Among 9 crystals with the rock-salt structure, one with a cohesive energy of 3.33 eV/atom to within 0.10 eV/atom was sought. Candidates were calculated one at a time with RPA@HF in VASP. Before these calculations, the structures had been relaxed with AFQMC.

Below, the candidates are listed together with their mean atomic mass, which is known beforehand.

| candidate | mean atomic mass (u) |
|---|---|
| PbS | 119.63 |
| MgS | 28.18 |
| SrO | 51.81 |
| CdS | 72.23 |
| CaO | 28.04 |
| BaO | 76.66 |
| PbTe | 167.40 |
| BeO | 12.51 |
| MgO | 20.15 |

Earlier results for crystals with the rock-salt structure show that those with a higher mean atomic mass mostly have a lower cohesive energy. This trend guided the choice of candidates.

First in line is BeO, yielding 5.48 eV/atom.

The value lies above the target. The search therefore moves to BaO, whose mean atomic mass of 76.66 u is higher, and obtains 4.72 eV/atom.

Too high. A crystal with a higher mean atomic mass is chosen, PbS (119.63 u), and gives 3.29 eV/atom.

This crystal is therefore the one sought, and the search ends here.